# A target minimum direct gap among crystals of space group R-3m

Which crystal, of 10 crystals of space group R-3m, reaches a minimum direct gap of 3.5 eV, within 0.1 eV? Candidates are calculated singly with AM05 in Elk 10.4.9. The structures used here are PBEsol relaxations.

Candidates with their known mean atomic mass:

| candidate | mean atomic mass (u) |
|---|---|
| MgGeN2 | 31.2 |
| NaIF2 | 47.0 |
| InAgO2 | 63.7 |
| MgPbN2 | 64.9 |
| ZrSn3S8 | 58.7 |
| AgHF2 | 36.7 |
| GaInN2 | 53.1 |
| NaBrF2 | 35.2 |
| NaClF2 | 24.1 |
| GaAlN2 | 31.2 |

The choice is guided by earlier results for crystals of space group R-3m: where the mean atomic mass is higher, the minimum direct gap is mostly smaller.

First: ZrSn3S8. Result: 0.7 eV.

The result falls short of the target, so a crystal with a lower mean atomic mass follows. NaClF2, with 24.1 u, gives 3.4 eV.

A match. Search finished after two runs.